### Searching crystals with the Heusler structure for a target volume per atom

The task is to find which of 10 crystals with the Heusler structure has a volume per atom of 12.7 Å³, to within 0.3 Å³. We work through the candidates one by one. The calculations use PET-OMat-S in UPET.

For each candidate, the mean atomic mass is known in advance. The values are listed here.

| candidate | mean atomic mass (u) |
|---|---|
| Hf2CoPd | 130.58 |
| AlFe2Mo | 58.66 |
| VFe2Sn | 70.34 |
| TaNbMo2 | 116.44 |
| Ta2InMo | 143.17 |
| MgCdAg2 | 88.11 |
| LiMg2Tl | 64.98 |
| ZnNi2Cu | 61.58 |
| LiPd2Sn | 84.62 |
| TaAlFe2 | 79.91 |

I used a trend from earlier results for crystals with the Heusler structure. In these, a higher mean atomic mass mostly comes with a larger volume per atom.

Our first candidate is VFe2Sn, with a calculated volume per atom of 13.4 Å³.

That value is too high. We move to a lower mean atomic mass and take LiMg2Tl, whose mean atomic mass is 64.98 u. The result is 21.3 Å³.

With LiMg2Tl, we got further from the target. This does not fit the rule of thumb. The mean atomic mass is only part of the story. The search continues. Since the result is too high, we look for a lower mean atomic mass. AlFe2Mo has 58.66 u. Its result is 12.5 Å³.

This is within the tolerance. So this crystal is the one, found after three runs.